To find which of 11 crystals of space group Cm reaches a shear modulus of 23 GPa to within 4 GPa, candidates were calculated in turn using PET-OMat-S as implemented in UPET. The table below lists the candidates together with their volume per atom, taken from earlier calculations.

```
candidate      volume per atom (Å³)
Ir3TeSe5                      20.88
ScAl2GaN4                     11.90
TaNbW2Si5                     15.04
ZnIn2SeS3                     25.65
Zr2Hf3C4N                     12.58
NbPdW2Si5                     14.49
Ba3SrPb4                      41.68
Zn2CdTe3                      31.74
Fe3Ni3Se4                     16.61
NiPdPt2Ir4Si8                 14.52
TaVAl2O8                      11.61
```

In earlier results for crystals of space group Cm, the shear modulus mostly falls as the volume per atom rises, and this relation guided which candidate came next.

Starting with NbPdW2Si5, the calculation gives a shear modulus of 74 GPa. The result lies above the target, and the search moves to a larger volume per atom. For ZnIn2SeS3 (25.65 Å³) the calculation yields 20 GPa. Its result meets the target of 23 GPa within the tolerance, which identifies it as the crystal sought.